The question here is which of 10 crystals that contain molybdenum has a density of 6.560 g/cm³, within 0.200 g/cm³. The density is calculated for one candidate at a time with PBEsol in Quantum ESPRESSO.

Listed below is the mean atomic mass of each candidate, which is already known.

```
candidate	mean atomic mass (u)
Pt2MoSi3 (Pmc2_1)	95
PtMoSi (half-Heusler)	106
WMoO6 (P4/mmm)	47
Hf3Mo3Sn2 (R32)	133
Ti2Mo2CN (Cmmm)	52
MoSiGe (P4/mmm)	66
Ti2TaMoSi4 (Pmm2)	61
TiMoGe (P-62m)	72
W3Mo2 (I4/mmm)	149
RuMoN2 (P4/mmm)	56
```

As earlier results for crystals that contain molybdenum show, those with a higher mean atomic mass tend to have a higher density, which serves as a guide in choosing candidates.

The first candidate is MoSiGe, with a density of 7.767 g/cm³. Too high a result points to a lower mean atomic mass, and Ti2Mo2CN, at 52 u, is calculated next, yielding 7.097 g/cm³. A straight line through the last two results puts the target at a mean atomic mass of about 41 u. Of the candidates left, WMoO6 comes nearest at 47 u, and it gives 5.695 g/cm³. Taken together, the three runs narrow the expected mean atomic mass of the wanted crystal to the range between 47 u and 52 u, with 6.560 g/cm³ as the aim. None of the candidates not yet tried lies in that range, so the search stops here. The closest value obtained was 7.097 g/cm³, for Ti2Mo2CN.